Volume per atom of Mo4Te5S3 (Cm) tuned by strain along [010] under uniaxial stress

Goal: a volume per atom of 22.754 Å³ (within 0.020 Å³) for Mo4Te5S3 (Cm), to be reached by adjusting the strain along [010] under uniaxial stress. All runs used r2SCAN+rVV10 in the unnamed code. We could run the calculations at -3.6, -2.4, -1.2 and 0 %, and at no other settings.

Run 1 was made at 0 % and gave 23.084 Å³. So far the result was too high. It is known that stretching a crystal usually gives it more volume. On that basis -2.4 % was chosen next. It gave 22.764 Å³. That met the target within the tolerance. The search was closed after two runs.